The mean nearest-neighbour distance of Al3As2P (Cmc2_1) was to be brought to 2.3930 Å, within 0.0020 Å, by choice of the strain along [010] under uniaxial stress. The runs used PBEsol in the unnamed plane-wave code. The set of settings was fixed in advance at -1.5, 0, +1.5 and +3 %, so runs could be made at these values only.

At 0 %, the first run gave 2.3975 Å. So far the value had been too high. It is known that stretching a crystal usually moves its atoms apart. On that basis -1.5 % was chosen next, and it gave 2.3878 Å. Results for -1.5 % and 0 %, neighbouring settings, fell on either side of 2.3930 Å, both outside the tolerance, so no setting was found. The result for 0 %, 2.3975 Å, was the closest. On a straight line between the two results the target would be reached at about -0.7 %.